Identification of a crystal of prescribed band gap among crystals of space group P3m1

Among 13 crystals of space group P3m1, a crystal with a band gap of 2.36 eV (tolerance 0.20 eV) is sought. Candidates are calculated one after the other with HSE06 using PySCF 2.15.1. Prior to these calculations, all structures were relaxed using PBEsol. The following table gives the mean atomic mass, already known, for every candidate.

```
candidate,mean atomic mass (u)
CdHgTeS,118.2
Al2InAs3,65.6
CdHgS2,94.3
YAlN2,36.0
Hg3Te2S,148.2
GaIn2Sb2As,103.0
Al2GaN3,27.6
Al4Sb2AsP,57.2
CdHgSeS,106.0
Zn2CdS3,56.6
LaYO3,55.2
In3P2N,70.1
Al4Sb3As,68.5
```

The choice is guided by earlier results for crystals of space group P3m1, in which the band gap is mostly smaller where the mean atomic mass is higher. A first calculation is made for Al2GaN3, giving 4.29 eV. The value exceeds the target. Next, Al2InAs3 is chosen for its higher mean atomic mass (65.6 u), and 1.60 eV is obtained. By a straight line through the last two points, the target lies near a mean atomic mass of 54.9 u. LaYO3, with 55.2 u, comes closest and gives 5.50 eV. Since the result is too high, a higher mean atomic mass is required. The candidate Al4Sb2AsP (57.2 u) gives 0.92 eV. The value falls short of the target. Next, Zn2CdS3 is chosen for its lower mean atomic mass (56.6 u), and 2.38 eV is obtained. The target is reached with Zn2CdS3, for which 2.38 eV is obtained, after five runs in total.